For 9 crystals of space group R-3m, PBEsol+U calculations in the unnamed plane-wave code determine the band gap one crystal at a time until one matches 2.13 eV within 0.10 eV.

We already know the mean atomic mass of every candidate, as the following table shows.

\begin{tabular}{lr}
\hline
candidate & mean atomic mass (u) \\
\hline
ScAgO2 & 46 \\
CuScO2 & 35 \\
Na3CuI4 & 80 \\
MnTe & 91 \\
LiScO2 & 21 \\
MgZnO2 & 30 \\
MnS & 43 \\
ScAuO2 & 68 \\
CoPdO2 & 49 \\
\hline
\end{tabular}

In earlier results, crystals of space group R-3m whose mean atomic mass is higher mostly show a band gap that is smaller. The choice of candidates relies on this. We start with CuScO2, whose band gap comes out as 3.06 eV. The result exceeds the target. We pick CoPdO2, with a higher mean atomic mass of 49 u, and obtain 0.00 eV. A straight line through the last two results puts the target at a mean atomic mass of about 39 u. Among the remaining candidates, MnS comes nearest (43 u), and it gives 2.17 eV. That matches the target of 2.13 eV within the tolerance, and the search ends after three runs.